## Searching films with (0001) faces for a chosen ionisation energy

The goal is an ionisation energy of 4.09 eV, with a tolerance of 0.06 eV, among 8 films with (0001) faces. We work through them one by one with WC calculations in Quantum ESPRESSO. The structures weren't relaxed again. They had been relaxed with PBE before. So before starting, here is the band gap of each candidate, as found in earlier calculations.

| candidate | crystal structure | film | band gap (eV) |
|---|---|---|---|
| HfC(0001) | P6_3/mmc | 7.0 Å | 0.732 |
| Lu2O3(0001) | – | 12 Å, O at the surface | 3.828 |
| Si3N4(0001) | P6_3/m | 7.3 Å | 1.847 |
| Rh2S3(0001) | – | 8 Å, Rh at the surface | 0.187 |
| Lu2SO2(0001) | – | 12 Å, S at the surface | 2.247 |
| Al2Rh4S9(0001) | – | 8 Å, Al at the surface | 0.791 |
| In2Rh4S9(0001) | – | 8 Å, In at the surface | 0.970 |
| Lu2SeO2(0001) | – | 12 Å, Se at the surface | 0.995 |

For films with (0001) faces, the band gap and the ionisation energy have mostly risen together in earlier results: a larger band gap, a higher ionisation energy. That tells us where to look next. The first candidate is Si3N4(0001), which gives 5.79 eV. We're over the target, so the next candidate should have a smaller band gap. HfC(0001) has 0.732 eV, and it comes out at 4.07 eV. That is within the tolerance, so this crystal is the one we were looking for, found after two runs.